## Searching crystals that contain cadmium for a target lattice thermal conductivity at 300 K

Which of 10 crystals that contain cadmium has a lattice thermal conductivity at 300 K of 9 W/(m K), within 1 W/(m K)? The lattice thermal conductivity at 300 K is calculated with PET-OMAD-S in UPET, one candidate at a time.

Earlier calculations give the Debye temperature of each candidate, as listed below.

```
candidate   structure  elastic Debye temperature (K)
Cd2HgSeS2        Imm2                            178
KLiCdTe2        I-4m2                            139
Zn2CdS3         I-4m2                            297
MgCd2Te3         P3m1                            157
MgCd2Se3         P3m1                            185
MgCd2S3          P3m1                            238
Cd6Te3Se2S       P3m1                            169
CaCdF4         P4/mmm                            377
Cd4Se3S         P-43m                            182
MgZnCdS3         P3m1                            278
```

Among crystals that contain cadmium, a higher Debye temperature mostly goes with a higher lattice thermal conductivity at 300 K, according to earlier results. The choice of candidate follows this.

The search starts with Zn2CdS3, which gives 14 W/(m K). That is too high, so a crystal with a lower Debye temperature comes next: MgCd2Se3, with 185 K. It gives 5 W/(m K). Linear estimate from the last two results: a Debye temperature of about 235 K. The closest remaining candidate is MgCd2S3, at 238 K, giving 9 W/(m K). It is therefore the crystal that was sought, and no further candidates need checking.